### Which of the films with (010) faces that contain molybdenum meets the work function target

The question is which of 11 films with (010) faces that contain molybdenum reaches a work function of 4.846 eV, within 0.040 eV. Candidates are calculated one after another using PBEsol in the unnamed plane-wave code. Earlier calculations give the mean nearest-neighbour distance of every candidate:

| candidate | crystal structure | film | mean nearest-neighbour distance (Å) |
|---|---|---|---|
| WMo4C5(010) | Amm2 | 21.7 Å | 2.154 |
| WMo2(010) | C2/m | 4.4 Å | 2.550 |
| Ti3Al2Mo5(010) | – | 12 Å, Al at the surface | 2.639 |
| AgMo(010) | P2_1/m | 10.2 Å | 2.541 |
| Ta2WMoN4(010) | Cm | 4.6 Å | 1.986 |
| CrW2MoN4(010) | Cm | 7.1 Å | 2.036 |
| W3Mo2(010) | Fmmm | 8.9 Å | 2.661 |
| Ta2NbWMo2(010) | Cmm2 | 6.9 Å | 2.723 |
| TaMo3N4(010) | C2/m | 5.7 Å | 2.037 |
| MoAs2(010) | C2/m | 6.6 Å | 2.533 |
| TiNi2Pt2Mo(010) | Cm | 5.5 Å | 2.457 |

Among films with (010) faces that contain molybdenum, a larger mean nearest-neighbour distance has mostly gone with a larger work function in earlier results, so that guides which candidate to try.

First candidate: WMo4C5(010), with a work function of 4.315 eV. That is below the target, so the next candidate should have a larger mean nearest-neighbour distance: AgMo(010), whose mean nearest-neighbour distance is 2.541 Å. It gives 4.612 eV. To raise the result, the next crystal has a larger mean nearest-neighbour distance: Ta2NbWMo2(010), at 2.723 Å. Its calculation gives 4.829 eV. Close enough to 4.846 eV, so this crystal is the one looked for.